### Finding the share of Zn replaced by Mg at which Zn2SiGeN4 (P2_1) reaches a given lattice parameter b

At which share of Zn replaced by Mg does the lattice parameter b of Zn2SiGeN4 (P2_1) reach 5.1363 Å, within 0.0020 Å? PET-OMat-S calculations in UPET answer this. Calculations are available only at the following settings: 0, 25, 50, 75 and 100 %.

The first run, at 100 %, gives 5.1152 Å.

Since the first run sat at the edge of the available settings and fell short, the next run uses 75 % from the remaining side. The result is 5.1259 Å.

By a linear estimate, the target lies at about 51 %. The next run uses the nearest available setting, 50 %, and gives 5.1372 Å.

The result meets the target of 5.1363 Å within the tolerance, so no further run is needed. The search took three runs.

The table lists each of these runs in sequence.

```
share replaced (%)   b (Å)
100                 5.1152
75                  5.1259
50                  5.1372
```